# Screening crystals of space group I-4m2 that contain phosphorus for a given band gap

Using CP2K with PBE+D4, we calculate the band gap of 9 crystals of space group I-4m2 that contain phosphorus one at a time until one comes within 0.06 eV of 1.60 eV. From earlier calculations, we have the following values of mean nearest-neighbour distance for the candidates.

<table>
<tr><th>candidate</th><th>mean nearest-neighbour distance (Å)</th></tr>
<tr><td>Ga3AsP2</td><td>2.380</td></tr>
<tr><td>AlGa2Sb2P</td><td>2.535</td></tr>
<tr><td>In5AsP4</td><td>2.572</td></tr>
<tr><td>In3SbP2</td><td>2.622</td></tr>
<tr><td>AlGa2As2P</td><td>2.412</td></tr>
<tr><td>Al3Ga2P5</td><td>2.355</td></tr>
<tr><td>In3AsP2</td><td>2.580</td></tr>
<tr><td>Al3AsP2</td><td>2.383</td></tr>
<tr><td>GaIn2As2P</td><td>2.526</td></tr>
</table>

Earlier work on crystals of space group I-4m2 that contain phosphorus suggests a helpful rule for them: where the mean nearest-neighbour distance is larger, the band gap is mostly smaller. This guides the choice. First up is GaIn2As2P, which gives 0.00 eV. The value falls short, so we move to Al3Ga2P5, with a smaller mean nearest-neighbour distance of 2.355 Å, and obtain 1.59 eV. So this crystal is the one sought, found in two runs.